The task is to determine the pressure at which the density of Li2TaNbO6 (R-3) reaches 6.128 g/cm³, within 0.030 g/cm³. This is addressed by calculations with CHGNet 0.3.0 in the chgnet package. Calculations are available only at the following settings: 0, 3, 6, 9 and 12 GPa.

The search begins at 6 GPa, which gives 6.027 g/cm³. With the result too low, the next setting is chosen on the side indicated by physics: pressure raises the density. The run at 12 GPa returns 6.257 g/cm³. Using a linear estimate from the last two runs, the target lies at about 8.6 GPa. The nearest available setting, 9 GPa, gives 6.139 g/cm³. This meets the tolerance, and the search is complete after three runs.